This section looks for a crystal among 10 crystals that contain phosphorus whose transverse speed of sound is 2.28 km/s, give or take 0.06 km/s. Candidates are calculated one by one with WC in SIESTA. The candidates and their known mean atomic mass are as follows.

```
candidate     structure  mean atomic mass (u)
Al2AsP              R3m                 39.96
LiPSe2           P4/mmm                 48.96
AlIn3P4           P-43m                 61.92
Ga4As3P           P-43m                 66.83
In6SbAs2P3         P31m                 87.79
In3SbP2           I-4m2                 88.03
InP         zinc blende                 72.90
Ga2AsP             P3m1                 61.34
NbP              I4_1md                 61.94
Ga4Sb3P           P-43m                 84.39
```

For crystals that contain phosphorus, a higher mean atomic mass has mostly gone along with a lower transverse speed of sound in earlier results. That trend guides which candidate to try.

1. We begin with Ga4Sb3P, whose transverse speed of sound comes out as 2.52 km/s.
2. Since the result is above the target, the next candidate should have a higher mean atomic mass. We pick In3SbP2 (88.03 u), which gives 2.25 km/s.

This is the crystal we were looking for, so the search stops here.